Dependence of the lattice parameter a of Sc2C (CdI2 type) on share of C replaced by Ge

The question is which share of C replaced by Ge brings the lattice parameter a of Sc2C (CdI2 type) to 3.301 Å, within 0.007 Å. It is answered by PET-OMAD-S calculations carried out with UPET 0.3.1. Runs are available at 0, 5.56, 11.11 and 25 % and at no intermediate or further settings.

The run at 0 % is the first and gives 3.286 Å. With the first run at the edge of the range giving too low a value, the search could only move in one direction. 5.56 % was therefore used next and gave 3.320 Å. Neither 0 % nor 5.56 % gives a result within the tolerance, although 3.301 Å lies between the two, and no setting lies between them. Of the two, 0 % is closer, with 3.286 Å. A linear estimate puts the target at about 2.5 %.